Which thickness of a film with (110) faces gives AlRh (CsCl type) a surface energy of 2.04 J/m², to within 0.01 J/m²? This is determined by calculations with r2SCAN in the unnamed code. Runs are possible at 4.2, 8.5, 12.7 and 17 Å only.

Starting at 12.7 Å gives 1.99 J/m².

This is below the target. One run does not show which way to go, so a second run is made at 8.5 Å. It gives 2.04 J/m².

This matches the target within tolerance. Two runs in total.